## Strain along [010] under uniaxial stress required for a given transverse strain of TiWO5 (Pmn2_1)

The task is to determine the strain along [010] under uniaxial stress at which the transverse strain of TiWO5 (Pmn2_1) reaches 0.22 %, within 0.04 %. This is addressed by calculations with PET-OMAD-S in UPET. Only the following settings can be evaluated: -2, -1, +1 and +2 %.

An initial run is made at +1 % and gives −0.16 %. At this stage the result is too low. It is known that a crystal that is stretched in one direction usually shrinks across it. The search therefore moves to −2 %, where the value is 0.42 %. The linear estimate based on the last two runs is approximately −1.0 %. The closest setting that can be used is −1 %, and it yields 0.21 %. This satisfies the tolerance, and the search is concluded.